8 crystals that contain antimony are candidates. Goal: maximum zone-centre phonon frequency without LO shift 783.3 cm⁻¹ within 20.0 cm⁻¹. The maximum zone-centre phonon frequency without LO shift of each is computed in turn with PBE in the unnamed code.

The volume per atom of each candidate is known from earlier calculations:

| candidate | structure | volume per atom (Å³) |
|---|---|---|
| Li2MgSb | P4/mmm | 19.7 |
| Li2TaSbO6 | R-3 | 10.8 |
| GeBiSbTe4 | I-4m2 | 33.2 |
| Al2SbAs | R3m | 26.7 |
| K4NbSbO6 | P3 | 18.1 |
| InBSb2 | P-4m2 | 26.5 |
| La2BeSb2Te | P-6m2 | 39.1 |
| Ga6BiSb5 | P-4m2 | 30.6 |

The choice relies on earlier results for crystals that contain antimony: where the volume per atom is larger, the maximum zone-centre phonon frequency without LO shift is mostly lower.

First candidate: La2BeSb2Te. Its maximum zone-centre phonon frequency without LO shift is 726.9 cm⁻¹.

That is too low. Next comes a crystal with a smaller volume per atom: GeBiSbTe4, at 33.2 Å³. It gives 100.4 cm⁻¹.

The result for GeBiSbTe4 moved away from the target, against the rule of thumb. Volume per atom is not all that counts. The search continues. We're under the target, so the next candidate should have a smaller volume per atom. Li2TaSbO6 has 10.8 Å³, and it comes out at 815.1 cm⁻¹.

Above target. K4NbSbO6, whose volume per atom is larger at 18.1 Å³, gives 777.1 cm⁻¹.

This meets the target. Result: K4NbSbO6, 777.1 cm⁻¹, after four runs.